Which pressure brings the lattice parameter c of CuSn3O4 (P4mm) to 8.3627 Å, give or take 0.0300 Å? Runs with LDA in CP2K 2026.2 settle it. The available runs cover 0, 1.5, 3 and 6 GPa and nothing in between.

At 0 GPa, the first calculation yields 8.8150 Å. The value so far is too high. Since pressure usually shortens the lattice parameters, the next setting to try is 1.5 GPa, which gives 8.5505 Å. Drawing a straight line through the last two points puts the target near 2.6 GPa. The closest setting we can use is 3 GPa, and it yields 8.3725 Å. This result falls inside the tolerance, and the search stops here.